### Selecting crystals that contain titanium by density

Which of 12 crystals that contain titanium has a density of 5.3 g/cm³, within 0.1 g/cm³? The density is calculated with PBEsol in the unnamed code, one candidate at a time. The mean atomic mass of each candidate is already known and listed below.

| candidate | structure | mean atomic mass (u) |
|---|---|---|
| Ba4Ti2PtO10 | Cmce | 58.8 |
| TiAl2Pt | Pmc2_1 | 74.2 |
| TiO | P-62m | 31.9 |
| Hf2Ti5IrSi8 | Pm | 63.3 |
| Ti2CrN3 | Immm | 31.6 |
| Ti4Ni3IrSi4 | Pm | 56.0 |
| ZrHfTiN3 | P3m1 | 59.9 |
| Ti3SnC | Pm-3m | 54.9 |
| TiMnCo4Pb2 | P4/nmm | 94.1 |
| BaTi2PbO6 | Pmm2 | 53.6 |
| BaSr2Ti3O9 | P-3m1 | 40.0 |
| Ba2Ti3PbO9 | P-3m1 | 51.3 |

Earlier results for crystals that contain titanium show that those with a higher mean atomic mass mostly have a higher density. This guides the choice of candidates.

First, TiMnCo4Pb2 is calculated. Its density is 11.2 g/cm³. That is too high, so a crystal with a lower mean atomic mass comes next: TiO, with a mean atomic mass of 31.9 u. It gives 5.3 g/cm³. This crystal meets the target of 5.3 g/cm³, and the search stops here.